Picking one of the crystals of space group P3m1 that contain antimony by its bulk modulus

The search covers 8 crystals of space group P3m1 that contain antimony, looking for a bulk modulus of 48.4 GPa within 0.4 GPa. I calculated the bulk modulus for one candidate at a time, with PET-MAD-S 1.6+D3(BJ) in UPET. Previous calculations provide the volume per atom of all candidates, as follows:

| candidate | volume per atom (Å³) |
|---|---|
| Ga3InSb4 | 29.90 |
| Bi5SbTe6 | 34.34 |
| Ga7InSb8 | 29.15 |
| Al3Sb2As | 26.85 |
| Ga2InSbAs2 | 26.21 |
| Mg3SbP | 22.15 |
| GaInSb2 | 31.43 |
| In3SbAsP | 29.06 |

Among crystals of space group P3m1 that contain antimony, a larger volume per atom has mostly gone with a lower bulk modulus in earlier results. I used that to guide the choice.

The first candidate is Al3Sb2As, and its bulk modulus comes out at 56.6 GPa. Too high, so the next choice is a crystal whose volume per atom is larger. That is Ga3InSb4, at 29.90 Å³, and it comes out at 48.4 GPa. That is close enough to 48.4 GPa, so the search stops with this crystal.